The search covers 14 crystals that contain scandium and seeks a mean nearest-neighbour distance of 2.74 Å, within 0.04 Å. The mean nearest-neighbour distance of each candidate is calculated separately with PET-MAD-S 1.6 in UPET. The mean atomic mass of each candidate is already known and is listed below.

| candidate | structure | mean atomic mass (u) |
|---|---|---|
| YSc3Al3N7 | R3m | 29 |
| Sc3CuRu2 | P-3m1 | 67 |
| ScAlGa2N4 | Pm | 33 |
| ScInGeTe4 | Cmme | 106 |
| ScBi | rock salt | 127 |
| ScIn3N4 | Cm | 56 |
| Y2ScIn3N6 | C2 | 54 |
| ScAl3Ga2N6 | C2/m | 29 |
| Sc3InN4 | C2/c | 38 |
| Sc2Al3GaIn2N8 | C2/m | 36 |
| Y2ScBN4 | P2/m | 36 |
| ScCd4 | I4/m | 99 |
| ScAl2InN4 | I-4 | 34 |
| Y3Sc6GaN10 | Pm | 37 |

The choice of candidates is guided by earlier results for crystals that contain scandium, in which a higher mean atomic mass mostly coincides with a larger mean nearest-neighbour distance.

The calculation for Y2ScBN4, taken first, yields 2.10 Å. The result lies below the target. The search therefore moves to ScCd4, whose mean atomic mass is higher at 99 u, and obtains 2.99 Å. Because the result is too high, Sc3CuRu2 is calculated next. Its mean atomic mass of 67 u is lower, and it yields 2.76 Å. With this result the search for a crystal matching 2.74 Å is complete.